Exercise: the minimum direct gap of GaInP2 (I-42d) as a function of the biaxial strain in the (001) plane

Problem: at which biaxial strain in the (001) plane does the minimum direct gap of GaInP2 (I-42d) reach 1.166 eV, within 0.010 eV? We answer this with PBEsol calculations in VASP 6.6.1. Calculations are available only at the following settings: -3, -1.5, 0, +1.5 and +3 %.

At 0 %, the first result is 1.106 eV. The value is too low, but one result does not show the direction. A second run at -3 % gives 1.196 eV.

Drawing a straight line through the last two points gives an estimate of about -2.0 %. We run the nearest setting, -1.5 %, and get 1.163 eV. With this result inside the tolerance, the search ends after three runs.